Using Quantum ESPRESSO with PBEsol, we determined which shear strain between [0001] and [11-20] brings the mean nearest-neighbour distance of V2Ir3Ru3 (R-3m) to 2.6508 Å, allowing a deviation of 0.0030 Å. Runs are available at 0, +1.8, +3.6 and +5.4 % and at no other settings.

The initial setting of 0 % results in 2.6669 Å. Since the first run was made at an extreme setting and the value obtained was too high, the remaining settings all lie on one side. Of these, +1.8 % is the next, and it gives 2.6510 Å. As this falls within the tolerance, the search stops, having taken two runs in total.